The task is to find which of 12 crystals of space group P-3m1 that contain carbon has a product of resistivity and mean free path of 12.6 ×10⁻¹⁶ Ω m², within 0.6 ×10⁻¹⁶ Ω m². The product of resistivity and mean free path is calculated for one candidate at a time, with r2SCAN in the unnamed plane-wave code. For reference, the table lists the volume per atom of each candidate, taken from earlier calculations.

<table>
<tr><th>candidate</th><th>volume per atom (Å³)</th></tr>
<tr><td>Zr2TaC3</td><td>12.34</td></tr>
<tr><td>Zr2TaC2N</td><td>12.03</td></tr>
<tr><td>ZrTi2C3</td><td>11.13</td></tr>
<tr><td>ZrHf2CN2</td><td>12.06</td></tr>
<tr><td>HfNb2C3</td><td>11.63</td></tr>
<tr><td>Zr3C2</td><td>15.74</td></tr>
<tr><td>HfWC2</td><td>11.85</td></tr>
<tr><td>HfMo2C3</td><td>10.96</td></tr>
<tr><td>VWC2</td><td>9.95</td></tr>
<tr><td>Zr2HfC3</td><td>12.88</td></tr>
<tr><td>Hf2TaC3</td><td>11.97</td></tr>
<tr><td>Ti3C2</td><td>12.07</td></tr>
</table>

To decide which candidate to try, we rely on earlier results for crystals of space group P-3m1 that contain carbon, in which those with a larger volume per atom mostly also have a larger product of resistivity and mean free path.

Hf2TaC3 is calculated first, and its product of resistivity and mean free path is 14.0 ×10⁻¹⁶ Ω m². Since the result is above the target, we turn to a crystal with a smaller volume per atom, namely HfNb2C3 (11.63 Å³). It gives 12.6 ×10⁻¹⁶ Ω m². This crystal satisfies the target of 12.6 ×10⁻¹⁶ Ω m², which ends the search.